We sought the pressure at which SiC (P3m1) had an isotopically pure lattice thermal conductivity at 300 K of 530 W/(m K), within 6 W/(m K), and answered the question with PBEsol in VASP 6.6.1. No settings other than 0, 2.5, 5 and 7.5 GPa could be used for the runs.

The search began at 0 GPa, where the value came out at 455 W/(m K). The opening run sat at the limit of the available settings and fell short of the target. With every remaining setting lying on one side, 2.5 GPa followed and gave 494 W/(m K).

A linear estimate from the last two runs placed the target near 4.8 GPa. The run was made at the nearest available setting, 5 GPa, and gave 530 W/(m K). This lay within the tolerance of the target, and the search ended there after three runs.